I wanted to know at which biaxial strain in the (010) plane the volume per atom of Ba2LaRuO6 (P-1) reaches 15.632 Å³, within 0.010 Å³. I answered this with calculations using r2SCAN in VASP. Only the settings -2.4, -1.6, -0.8 and 0 % are open to calculation here.

The first run, at 0 %, gives 15.677 Å³. The current value is too high. From physics, stretching a crystal usually gives it more volume. The next setting is therefore -1.6 %, and there the value is 15.532 Å³. Taking the last two runs and joining them by a straight line gives about -0.50 % for the target. Running -0.8 %, the closest available, gives 15.634 Å³. I accepted this value, since it lies within the tolerance, and made no further runs.